Tuning the volume per atom of ZrHfTaN3 (P3m1) by pressure

At which pressure does ZrHfTaN3 (P3m1) have a volume per atom of 11.16 Å³? Tolerance 0.03 Å³. Runs use PBE in the unnamed plane-wave code. We can compute at 0, 5, 10 and 20 GPa and at no other settings.

First calculation at 0 GPa gives 11.53 Å³. Value too high at this point. Pressure lowers the volume per atom, so we try 10 GPa next. The run gives 11.15 Å³.

The result is within the tolerance. The search is finished after two runs. Between the runs, 11.16 Å³ is reached at about 9.74 GPa by interpolation.